# Finding the biaxial strain in the (001) plane that gives CaHfNi2C2 (P-4m2) a chosen volume per atom

Using VASP with AM05, we search for the biaxial strain in the (001) plane at which the volume per atom of CaHfNi2C2 (P-4m2) equals 13.40 Å³ within 0.03 Å³. Calculations are possible at -3, -2, -1 and 0 %, but not at any setting in between.

We start at 0 %, which gives 14.01 Å³. Our value is too high. It is known that stretching a crystal usually gives it more volume, so the search continues with −1 %. This gives 13.81 Å³. A linear estimate from the last two runs puts the target at about −3.1 %. The nearest setting we can use is −3 %, giving 13.42 Å³. That is within the tolerance, so the search finishes after three runs.